This entry looks for the strain along [100] under uniaxial stress at which BaSrTi2O6 (I4mm) has a density of 5.54 g/cm³, within 0.01 g/cm³. The runs use PET-OMAD-S in UPET 0.3.1. Calculations can be run at 0, +1.5, +3 and +4.5 % and at no other settings.

First run: 5.65 g/cm³ at 0 %. So far the result is too high. Since stretching a crystal usually lowers its density, the search moves to +1.5 %. The value there is 5.61 g/cm³. A straight line through the last two runs reaches the target at about +4.1 %. The nearest available setting is +4.5 %. It gives 5.54 g/cm³. The result of 5.54 g/cm³ at +4.5 % meets the target of 5.54 g/cm³. In total the search needed three runs.